Aim: among 10 crystals of two elements, find one with a minimum direct gap of 3.828 eV (tolerance 0.200 eV). Each candidate is calculated in turn with RPBE+D3, using VASP. The table gives the mean atomic mass of every candidate, already known before the search.

```
candidate             mean atomic mass (u)
LiF (rock salt)                      12.97
LiBr (NiAs type)                     43.42
In2O3 (R3m)                          55.53
CuBr (zinc blende)                   71.72
Li2Te (antifluorite)                 47.16
CdTe (wurtzite)                     120.00
SnO2 (C222_1)                        50.24
ZnSe (zinc blende)                   72.18
AlAs (wurtzite)                      50.95
GaAs (zinc blende)                   72.32
```

In earlier results for crystals of two elements, a smaller minimum direct gap was mostly found together with a higher mean atomic mass. This steers the choice. Run 1: SnO2, with a minimum direct gap of 2.076 eV. That is below the target. Moved to a lower mean atomic mass with Li2Te, at 47.16 u. Result: 3.440 eV. Result below target. Next candidate LiBr, whose mean atomic mass of 43.42 u is lower. It gives 5.054 eV. Stopping the search here. Judging by the results and the rule behind the search, the wanted mean atomic mass should lie between 43.42 u and 47.16 u, and there is no untried candidate in that range. Closest so far is Li2Te at 3.440 eV, against a target of 3.828 eV.